This search goes through 11 crystals of space group Cmm2 to find one with a minimum direct gap of 0.5 eV, within 0.1 eV. Candidates are calculated one by one with PBE, using GPAW 26.7.0. Before these calculations, the structures had been relaxed with PBEsol, which is a different method. We already know the mean atomic mass of each candidate. These values are listed here.

| candidate | mean atomic mass (u) |
|---|---|
| Zn2Cd3Hg3Se8 | 106 |
| WMoO6 | 47 |
| ZnCd3Se2S2 | 78 |
| BeCd3Se2S2 | 71 |
| Mg5Cd3S8 | 45 |
| Hf2SiGeO8 | 49 |
| SiGe2SnO8 | 35 |
| Zr2SiGeO8 | 34 |
| MgCd3Se2S2 | 73 |
| Ba3HfTi2O9 | 55 |
| Ga2AsP | 61 |

Among crystals of space group Cmm2, a higher mean atomic mass mostly goes with a smaller minimum direct gap, as earlier results show. We use this to choose among the candidates.

1. The first candidate is Ga2AsP. Its minimum direct gap comes out as 1.2 eV.
2. The value exceeds the target, so a crystal with a higher mean atomic mass comes next. For ZnCd3Se2S2, with 78 u, the result is 1.0 eV.
3. To lower the result, we choose a higher mean atomic mass. The candidate Zn2Cd3Hg3Se8 (106 u) gives 0.1 eV.

The search stops after three runs without a result. According to the results so far and the guiding rule, the mean atomic mass of the wanted crystal should lie between 78 u and 106 u. No candidate left untried lies within this interval. The closest value came from Zn2Cd3Hg3Se8: 0.1 eV.